## A target mean nearest-neighbour distance for MoP2 (Cmc2_1) and the shear strain between [100] and [010] that yields it

We vary the shear strain between [100] and [010] for MoP2 (Cmc2_1). The goal is a mean nearest-neighbour distance of 2.2463 Å, within 0.0005 Å. The calculations use LDA in CP2K 2026.2. Settings in between cannot be run. The allowed settings are 0, +1.5, +3 and +4.5 %.

A first run at 0 % gives 2.2538 Å. The first run was made at an extreme setting. Its result was too high. That leaves only the settings on one side. The next choice is +3 %, which gives 2.2466 Å. This result matches 2.2463 Å within the tolerance. So the search is complete.